The question is which of 10 crystals of space group Pm that contain nitrogen has a band gap of 1.391 eV, to within 0.100 eV. The band gap is calculated for one candidate at a time with VASP 6.6.1 at the TPSS level. All structures had been relaxed beforehand at the PBEsol level. The mean atomic mass is already known for every candidate and is listed in the following table.

\begin{tabular}{lr}
\hline
candidate & mean atomic mass (u) \\
\hline
AlGaAsN & 46 \\
Si2Ge3SnN8 & 36 \\
Y2Al3Ga3N8 & 36 \\
YSc6Ga3N10 & 35 \\
HfSi4GeN8 & 34 \\
La4HN3F2 & 64 \\
Al3Ga3In2N8 & 39 \\
Y2GaBN4 & 39 \\
Y3Sc6GaN10 & 37 \\
Si4GeSnN8 & 30 \\
\hline
\end{tabular}

Which candidate to try is decided with reference to crystals of space group Pm that contain nitrogen, for which earlier work shows that a higher mean atomic mass is mostly accompanied by a smaller band gap.

For HfSi4GeN8, the first crystal calculated, the band gap is 2.897 eV. The value lies above the target, and Al3Ga3In2N8, whose mean atomic mass of 39 u is higher, is tried next. The result is 1.403 eV. This crystal therefore meets the requirement, and the search is complete.